Finding the biaxial strain in the (0001) plane at which Si3N4 (P31c) reaches a target band gap

Finding the biaxial strain in the (0001) plane at which the band gap of Si3N4 (P31c) is 4.3 eV, within 0.1 eV, took several LDA calculations in SIESTA, which I describe below. The settings open to us are 0, +1, +2 and +3 %, and no other values can be run.

To begin with I tried 0 %, which gave 4.5 eV.

With the first run at the very end of the range and its value too high, there was just one direction left to go. +2 % came next and gave 4.1 eV.

A linear estimate from the last two runs gives roughly +1.0 %, and since +1 % is the nearest available setting, I ran that and obtained 4.3 eV.

Since this lies within the tolerance, the search was complete after three runs.